### LaYAl2S6 (R32): solving for the biaxial strain in the (0001) plane that yields a given in-plane stress

The question here is at which biaxial strain in the (0001) plane the in-plane stress of LaYAl2S6 (R32) reaches 1.98 GPa, within 0.40 GPa. We answer it with PBEsol calculations in VASP 6.6.1. You can choose from -2.4, -1.2, +1.2 and +2.4 %. Other settings cannot be run.

Our first setting is -2.4 %, which gives -4.56 GPa. Running -1.2 % next gives -2.20 GPa. This setting was chosen because the value was too low and more stretching needs more tensile stress.

Going by a straight line through the two latest results, the target should be at roughly +0.9 %. So we take +1.2 %, the nearest available, and obtain 2.04 GPa. This is within the tolerance of the target, so the search stops here.